We want the biaxial strain in its plane at which Ga2SeS (single layer) has a film height of 4.62 Å, within 0.01 Å. To find it, runs are made with PBEsol in GPAW. Runs are possible at 0, +1.5, +3 and +4.5 % and at no other settings.

At 0 %, the starting point, the result is 4.73 Å.

With the first setting already at the limit of the range and its result too high, every remaining candidate lies on one side. Next in line is +3 %, with a result of 4.62 Å.

That is close enough to the target to count, and the search ends here.